**Density of Ta2NbVO10 (Pm) and the pressure required for a given value**

Calculations with PBE in VASP are carried out at several values of the pressure until the density of Ta2NbVO10 (Pm) lies within 0.01 g/cm³ of 5.79 g/cm³. The settings open to calculation are restricted to 0, 1.5, 3 and 4.5 GPa.

The first calculation, at 3 GPa, yields 5.84 g/cm³. The last value was too high, and pressure raises the density. Accordingly, 0 GPa is tried next and yields 5.73 g/cm³. The straight line through the two most recent results meets the target at about 1.6 GPa. The nearest possible setting is 1.5 GPa, and it gives 5.79 g/cm³. That result lies within the tolerance, and the search is complete.

The runs described above are listed below in the order in which they were carried out.

```
pressure (GPa)  density (g/cm³)
3                          5.84
0                          5.73
1.5                        5.79
```